### Ba2CaOsO6 (Fm-3m): finding the biaxial strain in the (111) plane that gives a chosen density

For Ba2CaOsO6 (Fm-3m), the density depends on the biaxial strain in the (111) plane. Runs with PET-OMat-S in UPET are used to find where it equals 6.56 g/cm³, within 0.01 g/cm³. The settings open to calculation are -1, -0.5, 0, +0.5 and +1 %.

At 0 %, the calculation yields 6.60 g/cm³. The current value is too high. Since stretching a crystal usually lowers its density, the setting should move accordingly. The next run uses +1 %. Its value is 6.53 g/cm³. A straight line through the last two runs reaches the target at about +0.57 %. The nearest available setting is +0.5 %, and it gives 6.56 g/cm³. This meets the target of 6.56 g/cm³. The setting is +0.5 %, with a value of 6.56 g/cm³, found after three runs.